**Screening crystals of two elements for a wanted density**

Out of 14 crystals of two elements, we want the one with a density of 17.056 g/cm³ within 0.600 g/cm³. The density comes from PET-OMat-S calculations in UPET, done candidate by candidate. For every candidate we already know the mean atomic mass. It is listed below.

| candidate | mean atomic mass (u) |
|---|---|
| La4Se3 (R-3m) | 113.2 |
| Y2B (R-3m) | 62.9 |
| KSb (P2_1/c) | 80.4 |
| SiO2 (P6_222) | 20.0 |
| Al6Se7 (P2_1/m) | 55.0 |
| IrRu (P-3m1) | 146.6 |
| InAg3 (P-3m1) | 109.6 |
| AuSb3 (P4/mmm) | 140.6 |
| NiRu (P2/m) | 79.9 |
| MoP (rock salt) | 63.5 |
| TaW7 (P-4m2) | 183.5 |
| V3Au (Pm-3n) | 87.4 |
| ReMo3 (P4/mmm) | 118.5 |
| Co7Ni (Fm-3m) | 58.9 |

Earlier results for crystals of two elements show that those with a higher mean atomic mass mostly have a higher density. We use this to guide the choice among the candidates.

First up is V3Au, with a result of 10.038 g/cm³. To bring the value up we choose a higher mean atomic mass: IrRu has 146.6 u and gives 17.207 g/cm³. That is within the tolerance, so this is the crystal we were looking for.